In this exercise we ask at which pressure the volume per atom of AlBiO3 (cubic perovskite) reaches 10.36 Å³, within 0.02 Å³. We answer it with r2SCAN calculations in VASP 6.6.1. Only the settings 0, 2.5, 5 and 10 GPa are open to us, so we work with these.

We start at 0 GPa. The result is 10.61 Å³.
So far the result is too high. Here it helps that pressure lowers the volume per atom. Following that, we move to 5 GPa, which gives 10.37 Å³.
The result falls within the tolerance, so the search is finished after two runs.